Biaxial strain in the (010) plane as a handle on the band gap of LiMnO2 (Pmmn)

The task is to find the biaxial strain in the (010) plane that brings the band gap of LiMnO2 (Pmmn) to 1.43 eV, within 0.01 eV, using LAK in VASP. Before any of these calculations, the crystal structures had been relaxed with r2SCAN, which is another method. Before guessing, remember that the setting can only be 0, +0.5, +1 and +1.5 %, because those are the runs we are able to do.

At 0 %, the first calculation comes out at 1.68 eV.

Look at where we started: an end of the range, and the value was already too high. Only one direction is left, so we go to +0.5 %, which gives 1.59 eV.

Drawing a straight line through these two points, the target falls at roughly +1.39 %. We go to +1.5 %, the closest setting we can use, and get 1.42 eV.

So we are within the tolerance of the target and can stop here.